# Crystals of space group C2/m: identification of a crystal with a specified effective electron mass

Among 10 crystals of space group C2/m, a crystal with an effective electron mass of 0.492 mₑ, within 0.020 mₑ, was sought. The effective electron mass was calculated for one candidate at a time with GLLB-SC in GPAW. All crystal structures were relaxed beforehand with PBEsol.

Earlier calculations give the following values of the band gap for the candidates.

| candidate | band gap (eV) |
|---|---|
| Zn3CdF8 | 6.26 |
| YAl3N4 | 3.63 |
| CdPb5Te6 | 0.62 |
| Si3Ge2SnN8 | 2.86 |
| HfSiGe4N8 | 2.14 |
| Al3InN4 | 3.35 |
| Cd2HgF6 | 4.80 |
| RuOs3P8 | 1.14 |
| NaN3 | 6.38 |
| Mg3CdF8 | 9.34 |

Earlier results for crystals of space group C2/m show that those with a larger band gap mostly have a larger effective electron mass. This trend guided the choice of candidates.

First, HfSiGe4N8 was calculated. The result is 0.205 mₑ. Too low. Moving to a larger band gap, the next candidate is Cd2HgF6 (4.80 eV), which yields 0.486 mₑ. This crystal meets the criterion, and the search stops here.